For ScInN2 (P4/mmm), runs with LDA in CP2K 2026.2 search for the strain along [110] under uniaxial stress that brings the uniaxial stress to -2.8 GPa, within 0.3 GPa. Sampling is restricted to -1, -0.5, +0.5 and +1 %, with nothing in between.

A first calculation at +0.5 % returns 1.4 GPa.

Next is -1 %, chosen because more stretching needs more tensile stress and the value so far is too high. It gives -3.0 GPa.

This falls within the tolerance, so the search for -2.8 GPa ends with two runs.

By interpolation, the setting for exactly -2.8 GPa is roughly -0.932 %.